Which of the crystals of space group P3m1 has the wanted effective hole mass?

Out of 12 crystals of space group P3m1, which one has an effective hole mass of 0.635 mₑ (within 0.040 mₑ)? To find out, we calculated the effective hole mass for the candidates one after the other, using r2SCAN in the unnamed plane-wave code. Here are the band gaps of all the candidates, as found in earlier calculations.

```
candidate    band gap (eV)
Mg2ZnCdSe4            1.88
TiSi3C4               1.21
Ga5InN6               1.19
Al3Ga3AsP5            1.61
ZrSi3C4               1.11
Al3Ga2InSb6           0.30
Al3As2P               1.74
Cd6Te3Se2S            0.57
Al6SbAs5              0.87
TiSi2SnO8             4.12
Mg2ZnCdO4             1.47
Mg2ZnCdS4             2.54
```

Earlier results for crystals of space group P3m1 show that those with a larger band gap mostly have a larger effective hole mass. We used this to guide which candidate to try.

For Al3Ga3AsP5, our first candidate, we get an effective hole mass of 0.356 mₑ. The result is too low. Mg2ZnCdS4, with a band gap of 2.54 eV, is a candidate with a larger band gap, and it gives 0.644 mₑ. That is close enough, so this is the one.